We searched 12 films with (110) faces that contain phosphorus for one with an electron affinity of 5.09 eV (within 0.06 eV). Candidates were calculated one after another with PBE in VASP. Structure relaxation had been done in advance, with PBEsol. From earlier calculations we had the following values of band gap for the candidates.

```
candidate     crystal structure                    film  band gap (eV)
CdGeP2(110)               I-42d                  10.1 Å          0.940
ScPO4(110)             I4_1/amd                   4.7 Å          4.194
GaInP2(110)               I-42d                   4.0 Å          1.804
Mg2P2O7(110)               C2/m                   5.0 Å          4.585
BP(110)             zinc blende                  16.0 Å          0.370
YInP2(110)                    –   8 Å, Y at the surface          0.566
In2AsP(110)               I-42d                   8.4 Å          1.094
ZnGeP2(110)               I-42d                   5.8 Å          0.198
AlP(110)                      –  10 Å, P at the surface          1.001
GaP(110)                      –  10 Å, P at the surface          0.944
Al3Sb2P(110)             Cmc2_1                  12.5 Å          1.243
InP(110)            zinc blende                   4.2 Å          1.754
```

Among films with (110) faces that contain phosphorus, a larger band gap had mostly gone with a smaller electron affinity in earlier results, and we chose candidates accordingly.

A first calculation for CdGeP2(110) gave 4.42 eV. The value was below the target. We moved to a smaller band gap and took ZnGeP2(110) (0.198 eV), which gave 5.16 eV. A linear estimate gave about 0.268 eV for the band gap. The closest candidate left was BP(110), with 0.370 eV, and it came out at 5.10 eV. So this was the crystal in question, found after three runs.